Screening crystals that contain lanthanum by elastic constant C12

Here is the search for an elastic constant C12 of 36.7 GPa, within 4.0 GPa, among 11 crystals that contain lanthanum. Each candidate was calculated in turn with MACE-MPA-0 in MACE. The table below collects the mean nearest-neighbour distance of the candidates from earlier calculations.

| candidate | structure | mean nearest-neighbour distance (Å) |
|---|---|---|
| LaHf2AgO6 | P4/mmm | 2.21 |
| La2ScGaO6 | P4/mmm | 2.13 |
| La7Co3 | P6_3mc | 2.82 |
| LaSc2TiO6 | R3 | 2.09 |
| YbLaTi2O6 | P4/mmm | 2.10 |
| La2CoNiS6 | R-3 | 2.44 |
| NaLaBi | I4/mmm | 3.33 |
| LaSc3B | Pm-3m | 2.62 |
| LaNi3B2 | P6/mmm | 2.30 |
| La2MgSiO6 | R-3 | 1.97 |
| LaYO3 | P3m1 | 2.34 |

Among crystals that contain lanthanum, a larger mean nearest-neighbour distance has mostly gone with a lower elastic constant C12 in earlier results. That steered which candidate I picked next. Starting with La2MgSiO6, I got an elastic constant C12 of 124.3 GPa. That is too high, so the next candidate needed a larger mean nearest-neighbour distance: La7Co3, with 2.82 Å. It gave 33.9 GPa. This one fits, and the search ended after two runs.